Sought: a crystal among 11 crystals that contain indium whose shear modulus is 92.7 GPa, within 3.0 GPa. The shear modulus is obtained with SevenNet-l3i5 in SevenNet, for one candidate at a time.

For each candidate, the formation energy had already been calculated. These values are collected in the table below.

| candidate | structure | formation energy (eV/atom) |
|---|---|---|
| Ga3In3TeSe5 | Pm | -0.376 |
| In2PF | P4/nmm | -0.862 |
| InCuAu2 | P3m1 | 0.058 |
| In4SbAsP2 | Pmm2 | -0.196 |
| Ti3InN4 | Pm-3m | -1.021 |
| YInN2 | I4_1/amd | -0.725 |
| Lu3In2N5 | C2/m | -1.059 |
| LuGa2InO6 | P-3m1 | -2.247 |
| In4PClO4 | C2/m | -1.099 |
| AlGa2In2P5 | Cm | -0.383 |
| InCoAu | P6_3/mmc | 0.141 |

Among crystals that contain indium, a higher formation energy has mostly been found together with a lower shear modulus in earlier results, and the selection was guided accordingly.

1. For the first candidate, In4SbAsP2, a value of 23.8 GPa is found.
2. The last value lies below the target. Moving to a lower formation energy, Lu3In2N5 (-1.059 eV/atom) is calculated, and 92.9 GPa is obtained.

The target of 92.7 GPa is matched within the tolerance by this crystal, and the search was closed after two runs.